# Screening crystals of space group C2/m by transverse speed of sound

The task is to find, among 10 crystals of space group C2/m, the one with a transverse speed of sound of 1.9 km/s within 0.1 km/s. Calculations with PET-OMat-S in UPET treat the candidates one by one.

The following table gives the volume per atom of each candidate from earlier calculations.

| candidate | volume per atom (Å³) |
|---|---|
| HfPt2SnS8 | 22.2 |
| Cd6Te3Se2S | 25.8 |
| HfTi2N3 | 10.4 |
| HfTi5W2C8 | 10.5 |
| Ni4Pt3 | 13.1 |
| CoCu4 | 11.6 |
| Ti5SnN6 | 10.2 |
| TaNb3P4 | 16.5 |
| YGaInAs3 | 23.1 |
| ZrTaNb4N6 | 11.2 |

Among crystals of space group C2/m, a larger volume per atom mostly goes with a lower transverse speed of sound, according to earlier results. The search uses this to choose candidates.

Starting with HfTi2N3, the search obtains 4.1 km/s. The result exceeds the target. The search moves to a larger volume per atom and takes YGaInAs3 (23.1 Å³), which gives 1.9 km/s. The search ends here, after two runs, with this crystal as the answer.